Sought is the biaxial strain in the plane normal to [001] at which MgB2 (P6/mmm) has a volume per atom of 9.68 Å³ (within 0.03 Å³). Calculations with PBE in the unnamed code are used for this. Runs can be performed at the following settings only: -1.13, -0.61, 0, +0.42 and +4.84 %.

The search is started at -0.61 %, where 9.52 Å³ results. It is known that stretching a crystal usually gives it more volume. With the current value too low, the search was therefore moved to +0.42 %, which gave 9.69 Å³. The target of 9.68 Å³ is met at +0.42 %, with 9.69 Å³. Two runs were needed.